Task: among 15 crystals that contain strontium, find one with a bulk modulus of 72.39 GPa, within 6.00 GPa. Each candidate is calculated separately with MACE-MPA-0 in MACE 0.3.16.

Before starting, look at the mean nearest-neighbour distance of the candidates, which earlier calculations provide:

```
candidate	structure	mean nearest-neighbour distance (Å)
SrNbAl2O6	P4/mmm	1.9889
Sr4CoCuN4	C2/m	2.0935
SrLaGa8	C2/m	2.7355
Sr3CaZn2N4	Amm2	2.1104
SrCaRu2O6	Fm-3m	2.1436
SrGa2Pd2	I4/mmm	2.7191
Sr2YInSe5	Cmc2_1	2.8022
SrZn2SbAs	P3m1	2.7488
SrTaRu2Si2	P4mm	2.5861
BaSrNb2O6	Fm-3m	2.2279
SrCuSeO	Cmcm	2.1825
SrCeH6	R-3m	2.1553
SrPBr	I4mm	2.6764
Sr2TiMnO6	P4/mmm	2.1022
Sr4ScNbSe8	C2/m	2.7346
```

The choice is guided by earlier results for crystals that contain strontium, where a lower bulk modulus is mostly found together with a larger mean nearest-neighbour distance. Starting with Sr2YInSe5, the result is 35.16 GPa. Since the result is too low, we pick a crystal with a smaller mean nearest-neighbour distance, namely SrTaRu2Si2 (2.5861 Å), and get 71.65 GPa. Since the result lies within the tolerance, the search is over and this crystal is the one sought.